Matching a required Debye temperature within a set of crystals of three elements

Calculations with PET-OMAD-S in UPET were run on one candidate at a time to find which of 11 crystals of three elements had a Debye temperature of 626.80 K, within 10.00 K.

Values of mean atomic mass, available in advance for all candidates, are listed here.

```
candidate,mean atomic mass (u)
CsPbCl3 (cubic perovskite),89.29
Sn4SbAs3 (Pm-3m),102.67
HfVN2 (P-6m2),64.36
TaPdSi (Pnma),105.15
Ti2TaRu3 (P4/mmm),96.65
CrW3O12 (R-3),49.72
ReTeS (F-43m),115.29
Al2CuRu (P4/mmm),54.64
Sc3In2N5 (C2/m),43.45
Cu2AgPt (R-3m),107.51
Co2IrSi3 (P4/mmm),65.72
```

The choice was guided by earlier results for crystals of three elements: in most of them, a higher mean atomic mass came with a lower Debye temperature.

1. The search began with Co2IrSi3, whose Debye temperature came out as 353.76 K.
2. Since the last result fell short of the target, Sc3In2N5 was tried next, as its mean atomic mass of 43.45 u was lower. It gave 620.27 K.

This crystal was within the tolerance of the target, and the search ended after two runs.